The question is at which strain along [100] under uniaxial stress the volume per atom of SrCaHfIrO6 (I-4) reaches 12.446 Å³, within 0.005 Å³. It is answered by PBEsol calculations in VASP. Runs can be performed at the following settings only: 0, +0.75, +1.5 and +2.25 %.

The first run is made at +2.25 %, and 12.542 Å³ is obtained.

It is known that stretching a crystal usually gives it more volume. With the current value too high, the search was therefore moved to +0.75 %, which gave 12.476 Å³.

The linear estimate from the last two runs is about +0.07 %. At 0 %, the closest setting available, 12.443 Å³ is obtained.

The target of 12.446 Å³ is reached within the tolerance. No further settings were tried.